Control of volume per atom in Ti3GeC2 (P6_3/mmc) by pressure

Calculations with r2SCAN+D3(BJ) in the unnamed code are used to find the pressure that brings the volume per atom of Ti3GeC2 (P6_3/mmc) to 11.82 Å³ within 0.01 Å³. Only the following settings can be evaluated: 0, 1.5, 3 and 4.5 GPa.

The search begins at 0 GPa, which gives 12.08 Å³. At this stage the result is too high. It is known that pressure lowers the volume per atom. The search therefore moves to 1.5 GPa, where the value is 11.99 Å³. A straight line through the last two runs reaches the target at about 4.3 GPa. The nearest available setting is 4.5 GPa, which gives 11.82 Å³. The result agrees with the target of 11.82 Å³ within the tolerance, so no further runs are needed.